Finding the share of Bi replaced by Y at which BiCl3 (ReO3 type) reaches a target lattice parameter a

We determine at what share of Bi replaced by Y the lattice parameter a of BiCl3 (ReO3 type) comes to 5.33 Å within a tolerance of 0.01 Å. The calculations are carried out with r2SCAN in GPAW. Only the settings 0, 25, 50, 75 and 100 % are admissible in the runs, which means that the search proceeds over these values alone.

We begin at 75 %, where the calculation yields 5.29 Å.

The first value is below the target, and to learn which direction to take, we perform a second run at 50 %, where the result is 5.33 Å. The target of 5.33 Å is thus met within the tolerance, which concludes the search.